# Which of the sheets that contain tellurium has the wanted minimum direct gap

Which of 10 sheets that contain tellurium has a minimum direct gap of 0.42 eV, within 0.03 eV? The minimum direct gap is calculated with rev-vdW-DF2 in VASP, one candidate at a time.

Each candidate's mean nearest-neighbour distance is already known from earlier calculations, as listed below.

\begin{tabular}{lrr}
\hline
candidate & form & mean nearest-neighbour distance (Å) \\
\hline
ScGeSbTe4 & single layer & 2.93 \\
WTe2 & parallel, Te over W & 2.74 \\
ScGeBiTe4 & single layer & 2.96 \\
Ga3In3Te2Se4 & 2 layers & 2.59 \\
Sb4Te4SeS & 2 layers & 2.91 \\
InSbTe2Se & single layer & 2.94 \\
SnSb2Te4 & parallel, Te over Sb & 3.08 \\
Bi2Te2Se & 3 layers & 3.04 \\
WTeS & 2 layers & 2.53 \\
AlInTeSe & 2 layers & 2.66 \\
\hline
\end{tabular}

For sheets that contain tellurium, earlier results link a larger mean nearest-neighbour distance to a smaller minimum direct gap in most cases, which helps pick the next candidate.

First: Ga3In3Te2Se4. Result: 0.97 eV. That is too high, so the next candidate has a larger mean nearest-neighbour distance: ScGeSbTe4, at 2.93 Å. It gives 0.43 eV. This crystal meets the target of 0.42 eV, and the search ends after two runs.